## Searching among crystals of space group R3m for a chosen minimum direct gap

We go through 13 crystals of space group R3m one at a time, computing the minimum direct gap with PBEsol in SIESTA, until one lands within 0.10 eV of 2.10 eV. We take structures that were relaxed beforehand with PBE, not with the method of these calculations.

For guidance we list the known mean atomic mass of each candidate:

| candidate | mean atomic mass (u) |
|---|---|
| RbLuSO | 77.1 |
| SrMgSO | 40.0 |
| KBrO3 | 33.4 |
| Mg4TeSe3 | 57.7 |
| Zn2Ga2CdO6 | 43.5 |
| SiGe3 | 61.5 |
| Zn2In2CdO6 | 51.7 |
| AlB4N5 | 14.0 |
| K2TaNbO6 | 44.8 |
| Ga5As4P | 67.9 |
| Ge3PbSe3S | 86.8 |
| Zn2Al2CdO6 | 35.7 |
| YSc3InN5 | 40.9 |

The choice follows a trend from earlier results: in crystals of space group R3m, the mean atomic mass and minimum direct gap mostly move in opposite directions, so a higher mean atomic mass points to a smaller minimum direct gap. The calculation for Ga5As4P, our first pick, gives 0.43 eV. Too low. We pick SrMgSO with a lower mean atomic mass of 40.0 u and obtain 2.15 eV. This is the crystal we want, and the search ends.